# AlGaInSb3 (P3m1): reaching a set volume per atom by adjusting biaxial strain in the (0001) plane

This part concerns AlGaInSb3 (P3m1). Using AM05 calculations in Quantum ESPRESSO, I search for the biaxial strain in the (0001) plane at which its volume per atom is 31.1 Å³, give or take 0.1 Å³. Runs are possible only at 0, +0.5, +1 and +1.5 %, so the answer has to come from these settings.

At 0 % I get 30.9 Å³.

The value so far was too low. Since stretching a crystal usually gives it more volume, I moved to +0.5 %, on the side this points to, and obtained 31.1 Å³.

Since this is within the tolerance, no further runs were needed.